Calculations at the HSE06@PBE level with GPAW were used to find the pressure for which the band gap of Ga2TeSe (P3m1) equals 0.74 eV to within 0.01 eV. The structures used here were obtained from a preceding relaxation with r2SCAN+D3(BJ). The search is limited to the values 0, 2, 4 and 6 GPa, at which calculations can be performed.

A value of 0.98 eV resulted from the initial run at 0 GPa. The first run sat at the edge of the available settings and exceeded the target. The search therefore moved inward to 4 GPa, where the result was 0.85 eV. A linear estimate from the previous two runs suggests 7.4 GPa. Accordingly, 6 GPa was chosen as the nearest available setting, yielding 0.74 eV. This is within the tolerance, and the search was therefore ended.

For reference, the runs discussed above are tabulated below in the order in which they were made.

```
pressure (GPa),band gap (eV)
0,0.98
4,0.85
6,0.74
```